## Finding the biaxial strain in its plane that gives ZrHfTe2Se2 (single layer) a target mean nearest-neighbour distance

For ZrHfTe2Se2 (single layer), I want the biaxial strain in its plane that puts the mean nearest-neighbour distance at 2.7191 Å, within 0.0010 Å. The runs use LDA in GPAW. I can give results for 0, +1.2, +2.4 and +3.6 % only, since these are the settings at which runs are possible.

The first run, at 0 %, gives 2.6965 Å. The last result was too low. Since stretching a crystal usually moves its atoms apart, the target lies toward +2.4 %, and that run gave 2.7114 Å.

A straight line through the last two runs reaches the target at about +3.6 %. The nearest available setting is +3.6 %, which gives 2.7195 Å. With this, the search is done. The result is within the tolerance, and it took three runs.